**Setting the change in volume per atom of La2O3 (P-3m1) by varying the pressure**

We ask at which pressure the change in volume per atom of La2O3 (P-3m1) reaches −4.3 %, within 0.2 %. We answer this with LDA calculations in VASP. Calculations are available only at 2, 4, 6 and 8 GPa.

The initial setting is 8 GPa. It yields −5.7 %.

At the edge of the available range, the first setting gives a value below the target. The search is thus restricted to one side. Setting 4 GPa is tried next and yields −3.0 %.

A straight line through the last two runs reaches the target near 5.9 GPa. The nearest available setting is 6 GPa. It gives −4.4 %.

The target, −4.3 %, is thus met within the tolerance. In total the search took three runs.